This search looks for the pressure that brings the minimum direct gap of Al2GaInN4 (I-4) to 2.12 eV within 0.01 eV. All runs use PBEsol in the unnamed plane-wave code. The available settings are 0, 2.5, 5, 7.5 and 10 GPa, and runs at settings in between are not possible.

The first run, at 0 GPa, gives 2.04 eV.
Too low at the extreme setting means the remaining settings are all on one side. The next run uses 5 GPa and returns 2.20 eV.
Following a linear estimate from the last two results, the target lies near 2.5 GPa, so the next run is at 2.5 GPa. It gives 2.12 eV.
The search is complete after three runs, since the value meets the tolerance.